At which biaxial strain in the (100) plane does the density of YVO4 (I4_1/amd) reach 4.369 g/cm³, within 0.010 g/cm³? Calculations with PBEsol in GPAW answer this. Calculations can be run at -2, -1, 0, +1 and +2 % only.

The first run, at +1 %, gives 4.248 g/cm³.

The value so far is too low. Since stretching a crystal usually lowers its density, the next run uses -1 %, which gives 4.373 g/cm³.

The result is within the tolerance, and the search stops.

By interpolation, exactly 4.369 g/cm³ corresponds to about -0.94 %.